### Finding the strain along [001] under uniaxial stress that gives HfTiCN (P4/mmm) the density I want

Which strain along [001] under uniaxial stress brings the density of HfTiCN (P4/mmm) to 9.67 g/cm³, within 0.01 g/cm³, can be answered with PET-OMAD-S calculations in UPET, and that is what was done here. Runs are only possible at -1.6, -0.8, 0, +0.8 and +1.6 %, so the answer has to come from one of those settings.

At +1.6 %, the first result is 9.55 g/cm³. The value so far is too low, and since stretching a crystal usually lowers its density, the next setting to try is +0.8 %, which gives 9.61 g/cm³. From a straight line through the last two runs, the target should be met at around 0.00 %. The closest setting is 0 %, and it gives 9.66 g/cm³. That meets the target within the tolerance, so we can stop here.